At what biaxial strain in the (010) plane does CoIr (Pm) reach a volume per atom of 12.567 Å³, to within 0.030 Å³? I run PBE calculations in VASP to answer that. The available runs cover -3, -2, -1 and 0 %, with nothing in between.

The first run, at 0 %, gives 12.929 Å³. The value so far is too high. Since stretching a crystal usually gives it more volume, I move to -1 %, which gives 12.743 Å³.

From the last two runs, a linear estimate gives about -1.9 %. The nearest available setting is -2 %, and there I get 12.566 Å³. That is within the tolerance, and the search stops here.